Using UPET with PET-MAD-S 1.6, candidates among 14 crystals that contain carbon are calculated one by one until one has a shear modulus of 111.4 GPa, within 4.0 GPa. The table below gives the volume per atom of the candidates as found in earlier calculations.

| candidate | structure | volume per atom (Å³) |
|---|---|---|
| Hf2Nb3CN4 | Cm | 11.4 |
| ZrHf5C3N3 | Cm | 12.2 |
| TaNb2CN2 | P-6m2 | 11.1 |
| Ti4C3N | Pm-3m | 10.1 |
| Hf3CN2 | P-3m1 | 12.0 |
| Si3PbC4 | Cm | 12.2 |
| TiTa5C6 | Pmmm | 10.9 |
| ZrSi5Ge4C2 | Pm | 17.1 |
| Zr2NbCN2 | Imm2 | 12.0 |
| HfWC | P3m1 | 13.8 |
| HfTi2CN2 | I4/mmm | 10.6 |
| Zr3HfC2N2 | Cmmm | 12.5 |
| TiNbGeC | R3m | 13.9 |
| TaAlCN | P3m1 | 12.5 |

For crystals that contain carbon, earlier results link a larger volume per atom with a lower shear modulus in most cases. Candidates are picked with this in mind.

The first calculation, for Zr3HfC2N2, gives 158.4 GPa.

The result is above target. Next comes TiNbGeC, whose volume per atom is larger at 13.9 Å³, and it gives 77.3 GPa.

On a linear estimate, the required volume per atom is about 13.3 Å³. The nearest remaining crystal, HfWC with 13.8 Å³, gives 111.0 GPa.

It meets the target of 111.4 GPa. This is the crystal sought.